From 10 crystals of space group Amm2, a crystal is to be identified whose effective electron mass is 1.081 mₑ, within 0.030 mₑ. The effective electron mass is obtained one candidate at a time from r2SCAN calculations in VASP. The geometries used here come from a relaxation carried out beforehand with PBE. The values of minimum direct gap from earlier calculations are collected in the following table.

```
candidate,minimum direct gap (eV)
KScSn2O6,2.3
Sr2TiSnO6,3.7
Al4AsP3,1.8
Zr3GeO8,3.1
PbZrO3,3.3
KScZr2O6,4.2
GeSnO3,2.7
KZr2BiO6,4.3
Ba2SrTi3O9,3.0
Zn3CdTe4,1.3
```

Among crystals of space group Amm2, a larger minimum direct gap has in earlier results mostly gone with a larger effective electron mass, and the search is guided accordingly. The first crystal calculated is Al4AsP3, with a result of 0.309 mₑ. To raise the result, the search moves to a larger minimum direct gap: PbZrO3, with 3.3 eV, gives 0.361 mₑ. The value is too low. Taking KZr2BiO6 next, whose minimum direct gap is 4.3 eV and thus larger, gives 1.079 mₑ. This lies within the tolerance, and the crystal is accordingly the one sought.